### Picking one of the films that contain lanthanum by its band gap

The question: which of 9 films that contain lanthanum has a band gap of 5.8 eV, within 0.1 eV? The band gap is calculated with HSE06 in the unnamed plane-wave code, one candidate at a time. Earlier calculations give the mean nearest-neighbour distance of each candidate. The table lists these values.

```
candidate         crystal structure    film  mean nearest-neighbour distance (Å)
La2SeNF(110)                   C2/m  11.4 Å                                 2.45
LaNbO4(110)                    C2/c   4.9 Å                                 1.91
LaTaO4(110)                  Cmc2_1   3.8 Å                                 1.95
LaBiTeO2(100)                  I4mm   4.0 Å                                 2.33
LaAs2(001)                   P2_1/c  15.2 Å                                 2.67
LaZnPO(100)                  P4/nmm   8.0 Å                                 2.33
La2MgMnO6(11-20)                R-3   8.2 Å                                 1.97
LaBiO4(001)                    C2/c   8.3 Å                                 2.11
La2MgHfO6(11-20)                R-3  11.4 Å                                 2.09
```

We know something from earlier results. In films that contain lanthanum, the band gap is mostly smaller when the mean nearest-neighbour distance is larger. The search uses this.

We start with La2MgHfO6(11-20). The result is 5.2 eV. The result is too low. La2MgMnO6(11-20) has a smaller mean nearest-neighbour distance, namely 1.97 Å. It comes out at 3.1 eV. La2MgMnO6(11-20) did not behave as the rule of thumb predicts. Its result is further from the target. The mean nearest-neighbour distance is only part of the picture. We are below the target. We pick a crystal with a smaller mean nearest-neighbour distance. That is LaNbO4(110), with 1.91 Å, and it gives 5.8 eV. This crystal is the one sought. The search took three runs.